### Which of the crystals of three elements has the density we are after?

Here we search for a density of 9.75 g/cm³, within 0.30 g/cm³, among 15 crystals of three elements. Candidates are calculated one at a time with PBEsol in VASP 6.6.1.

For every candidate, the mean atomic mass is known in advance. Here are the values:

| candidate | structure | mean atomic mass (u) |
|---|---|---|
| RbAuS | Cmcm | 105 |
| Lu2HgS4 | spinel | 97 |
| B4PN3 | P3m1 | 15 |
| SrSiO3 | cubic perovskite | 33 |
| Na2PdH4 | I4/mmm | 22 |
| Ni3Pb2Se2 | R-3m | 107 |
| GaAs2N3 | P3m1 | 44 |
| LiYTe2 | R-3m | 88 |
| CoNiGe2 | Pmn2_1 | 66 |
| Mg3SeS2 | I4/mmm | 36 |
| ZrAl2Ru3 | P-3m1 | 75 |
| Pd5PtSn8 | P2/m | 120 |
| Mn3CdGe2 | P6/mmm | 70 |
| In4AsP3 | Pm | 78 |
| Li3Ti8O16 | P-4m2 | 24 |

We pick candidates with one trend in mind. In earlier results for crystals of three elements, a higher mean atomic mass mostly came with a higher density. Starting with CoNiGe2, we get a density of 8.47 g/cm³. Since we are below the target, we move to a higher mean atomic mass and try In4AsP3, with a mean atomic mass of 78 u. This gives 5.00 g/cm³. Unexpectedly, In4AsP3 lands further from the target than before. The mean atomic mass alone does not decide the result. We keep searching. We need a higher result, which points to a higher mean atomic mass. Ni3Pb2Se2, with 107 u, gives 9.74 g/cm³. The result is within the tolerance, and this crystal is the one the search was after.